Share of Br replaced by Cl that gives CuBr (zinc blende) the wanted mean nearest-neighbour distance

The workflow varies the share of Br replaced by Cl for CuBr (zinc blende). It stops when the calculated mean nearest-neighbour distance is within 0.01 Å of 2.42 Å. All runs use PBEsol in Quantum ESPRESSO. Runs are possible only at the following settings: 0, 25, 50, 75 and 100 %.

Run one uses 75 %. It yields 2.31 Å.

The target is higher than this result. A second point is needed to find the direction. At 25 %, the value is 2.34 Å.

The last step fell short. The search continues past it, at 0 %. The calculation gives 2.42 Å.

This meets the tolerance. The workflow ends the search.